### Worked example: a target maximum zone-centre phonon frequency without LO shift among crystals that contain silver

Find, among 11 crystals that contain silver, one with a maximum zone-centre phonon frequency without LO shift of 399.7 cm⁻¹ within 20.0 cm⁻¹. Each candidate is calculated in turn with PET-OMat-S+D3(BJ) in UPET 0.3.1.

From earlier calculations, the candidates have the following values of mean nearest-neighbour distance.

| candidate | structure | mean nearest-neighbour distance (Å) |
|---|---|---|
| InAgCl4 | R-3m | 2.48 |
| LiGa2AgS4 | I-42m | 2.33 |
| CoAgO2 | R-3m | 1.96 |
| ScAgTeS | I2_12_12_1 | 2.55 |
| Al5AgS8 | F-43m | 2.33 |
| AlAgCl4 | C2/m | 2.39 |
| InAgCl4 | C2/m | 2.56 |
| GaAgO2 | R-3m | 2.03 |
| CeAg2As2 | P-3m1 | 2.70 |
| InAgO2 | R-3m | 2.11 |
| K2Ag2TeSe | P4mm | 3.01 |

For crystals that contain silver, earlier results show that those with a larger mean nearest-neighbour distance mostly have a lower maximum zone-centre phonon frequency without LO shift, so the choice follows mean nearest-neighbour distance.

The search begins with LiGa2AgS4, giving 430.5 cm⁻¹. The result is above the target, so we move to a larger mean nearest-neighbour distance and take AlAgCl4, at 2.39 Å. Result: 403.4 cm⁻¹. This is the one looked for. It agrees with 399.7 cm⁻¹ within the tolerance.